This search looked for a formation energy of −0.67 eV/atom, within 0.10 eV/atom, among 14 crystals of four elements. The formation energy was computed candidate by candidate with r2SCAN in VASP.

Each candidate's mean nearest-neighbour distance, as obtained in earlier calculations, is given in the following table.

| candidate | structure | mean nearest-neighbour distance (Å) |
|---|---|---|
| Be2Cd3TeS4 | I-4m2 | 2.36 |
| Cs2PdPt2Se4 | Fmmm | 2.75 |
| Rb2TaNbO6 | P4/mmm | 2.19 |
| Zn3Pb3Te5Se | P3m1 | 2.78 |
| GeSnSeS3 | P1 | 2.28 |
| HfSi2GeO8 | P1 | 1.78 |
| In2Au2SnSb | R3m | 2.86 |
| ZrHfTi4N6 | Cm | 2.11 |
| Pd3PtSi2Ge2 | Cmc2_1 | 2.46 |
| CaFeSbF | P4/nmm | 2.50 |
| LaLuSc2O6 | P-3m1 | 2.11 |
| Bi2Se2IBr | Pmn2_1 | 2.86 |
| Al2Ga3InSb6 | P3m1 | 2.68 |
| Sc2AlGaSe6 | Cm | 2.52 |

Earlier results for crystals of four elements showed that those with a larger mean nearest-neighbour distance mostly had a higher formation energy. This trend guided the choice of candidates.

1. The search began with ZrHfTi4N6, which gave −1.95 eV/atom.
2. Since the value fell short of the target, Pd3PtSi2Ge2 was chosen for its larger mean nearest-neighbour distance of 2.46 Å. Its result was −0.50 eV/atom.
3. A straight line through the last two results put the target at a mean nearest-neighbour distance of about 2.42 Å. Of the remaining candidates, Be2Cd3TeS4 came nearest (2.36 Å) and gave −0.76 eV/atom.

The search ended with Be2Cd3TeS4, which gave −0.76 eV/atom and met the target.